We want to find the biaxial strain in the (11-20) plane at which Zn (hcp) has a volume per atom of 14.3 Å³, with a tolerance of 0.1 Å³. To do this, we run PBEsol calculations in Quantum ESPRESSO 7.5 at several settings. Runs were not possible at arbitrary settings. We could use 0, +1.5, +3 and +4.5 % and no others.

We begin at 0 % and obtain 14.1 Å³.

The result so far is too low. Since stretching a crystal usually gives it more volume, the next setting should lie on the side that corrects this, so we ran +1.5 %, which gave 14.4 Å³.

The value is within the tolerance, which completes the search after two runs.

To reach 14.3 Å³ exactly, one would need about +1.00 %, as interpolation between the runs shows.